# On the choice of strain along [001] under uniaxial stress for a given minimum direct gap of Ga3SbAsP (Imm2)

Calculations with PBE+D3, performed in SIESTA, are used to determine the strain along [001] under uniaxial stress at which the minimum direct gap of Ga3SbAsP (Imm2) equals 0.48 eV to within 0.01 eV. The geometries were taken from an earlier relaxation with PBEsol. Calculations are available only at the following settings: -1.2, 0, +1.2 and +2.4 %.

The first run, at 0 %, gives 0.44 eV. As the result falls short of the target and its dependence on the setting is not yet known, a second point is taken at +1.2 %, which gives 0.38 eV. A straight line through the last two results reaches the target at about -0.8 %. The nearest available setting, -1.2 %, gives 0.48 eV. This agrees with the target of 0.48 eV within the tolerance, and the search ends after three runs.